**Computational search for a given ionisation energy in films that contain bismuth**

PBE calculations in VASP 6.6.1 are used to identify, among 10 films that contain bismuth, a crystal whose ionisation energy equals 3.981 eV within 0.090 eV. One candidate is calculated at a time. Structural relaxation was performed separately, using PBEsol, before the properties were computed. The following table lists the candidates together with their band gap, taken from earlier calculations.

```
candidate         crystal structure    film  band gap (eV)
Bi2TeO2(101)                 I4/mmm   3.8 Å            1.0
Bi2O3(001)                     Pccn   8.4 Å            1.8
SrMg2Bi2(11-20)               P-3m1   9.6 Å            0.7
BaBiBrO2(100)                  I4mm   6.1 Å            1.6
AuBiO3(010)                    Ama2  19.8 Å            0.7
TlBiCl4(010)                   Cmmm  20.2 Å            1.8
Li2NbBiO6(11-20)                R-3   7.8 Å            1.1
TlBiS2(11-20)                  R-3m   4.1 Å            1.9
Bi4PClO4(010)                  C2/m   3.8 Å            1.0
AgBiS2(11-20)                  R-3m   8.0 Å            0.8
```

The choice of candidates is guided by earlier results for films that contain bismuth, in which those with a larger band gap mostly show a higher ionisation energy.

1. TlBiS2(11-20) is calculated first and gives 4.935 eV.
2. The value exceeds the target, so a candidate with a smaller band gap is chosen. For BaBiBrO2(100) (1.6 eV), 4.671 eV is obtained.
3. From a straight line through the two most recent results, a band gap of about 0.8 eV is expected to meet the target. AgBiS2(11-20) (0.8 eV) comes closest among those left and gives 4.651 eV.
4. Since this result is too high, a crystal with a smaller band gap is selected next: SrMg2Bi2(11-20), with 0.7 eV, which gives 4.005 eV.

With this value, the target of 3.981 eV is reached, and this crystal was taken as the answer after four runs.